To pin down the pressure at which TiSiO4 (F-43m) had an effective electron mass of 3.72 mₑ, within 0.02 mₑ, a series of BLYP runs was made in SIESTA. Only a fixed set of settings was available for the simulations: 0, 2, 4 and 6 GPa.

A first calculation at 0 GPa yielded 3.86 mₑ.

Since the first run, at one end of the settings, had landed too high, the remaining candidates all lay on one side of it. The calculation at 2 GPa followed and returned 3.71 mₑ. This result fell within the tolerance, so no further runs were needed. In all, the search took two runs.